## Finding the biaxial strain in the (001) plane that gives YRh2 (cubic Laves) a chosen density

At which biaxial strain in the (001) plane does the density of YRh2 (cubic Laves) reach 9.137 g/cm³, within 0.006 g/cm³? We answer this with CHGNet 0.3.0 calculations in the chgnet package. The setting must come from the list -2.25, -1.5, -0.75 and 0 %, as these are the only values at which a run is possible.

A first calculation at 0 % returns 9.014 g/cm³. The value so far is too low. Since stretching a crystal usually lowers its density, the next run moves to -0.75 %, which gives 9.061 g/cm³. The last two runs, joined by a straight line, point to roughly -1.96 %. We choose -2.25 %, the nearest available setting, and find 9.138 g/cm³. Here the result reaches the target of 9.137 g/cm³ within the tolerance, and the search ends.